## Crystals of space group Amm2: selection by density

A search was made among 11 crystals of space group Amm2 for a density of 6.6 g/cm³, within 0.4 g/cm³, with each candidate calculated in turn using r2SCAN in VASP.

For all candidates, the mean atomic mass was available beforehand. The values are listed below.

```
candidate	mean atomic mass (u)
Ta3CS2	103.2
Sn7C	105.4
Ca8Bi3AsO2	75.3
TaNb2WMo	129.3
Mg6CuSb	41.4
Ta3Nb4W2Mo	137.8
Hf3SnO8	65.2
Al2Ga2SbAs3	67.5
BaTi2SnO6	44.8
K6SbPTe8	88.0
FeNiCu5Pt	78.4
```

In earlier results for crystals of space group Amm2, crystals whose mean atomic mass was higher mostly also had a higher density. Candidates were chosen with this in mind.

The first candidate was Ta3Nb4W2Mo, whose density came out as 13.3 g/cm³. As the value exceeded the target, the next candidate was FeNiCu5Pt, whose mean atomic mass was lower at 78.4 u. The result was 10.8 g/cm³. Being too high, the result led to the choice of BaTi2SnO6, a crystal with a lower mean atomic mass of 44.8 u, which yielded 5.8 g/cm³. To raise the result, a candidate with a higher mean atomic mass was selected, namely Hf3SnO8 (65.2 u). It gave 9.8 g/cm³. After four runs, the search was closed without a result. The rule that guided it, applied to the values already obtained, called for a mean atomic mass between 44.8 u and 65.2 u. No candidate that remained untried fell within these bounds, and the nearest value found was 5.8 g/cm³, for BaTi2SnO6.